The question is at which share of Th replaced by Y the Debye temperature of Th (fcc) reaches 176.20 K, within 2.00 K. It is answered by PET-MAD-S 1.6 calculations in UPET. Only the settings 25, 50, 75 and 100 % can be used for the runs.

The first run is made at 100 %, and 205.12 K is obtained.
Too high a value was returned by the first run, made at an extreme setting. This left settings on a single side, of which 75 % was taken next. It gave 177.31 K.
This result is accepted, as it falls within the tolerance of the target. The search required two runs.